### Finding the pressure at which SrO (rock salt) reaches a wanted density

At which pressure does the density of SrO (rock salt) reach 5.236 g/cm³, within 0.030 g/cm³? We answer this with PBEsol calculations in VASP 6.6.1. Runs can be performed at 0, 3, 6 and 12 GPa, but not at any intermediate setting.

A first run at 0 GPa gives 5.086 g/cm³. The value we have is too low, and pressure raises the density. This places the next run at 3 GPa, which returns 5.240 g/cm³. That result meets the target of 5.236 g/cm³ within the tolerance, and we stop after two runs.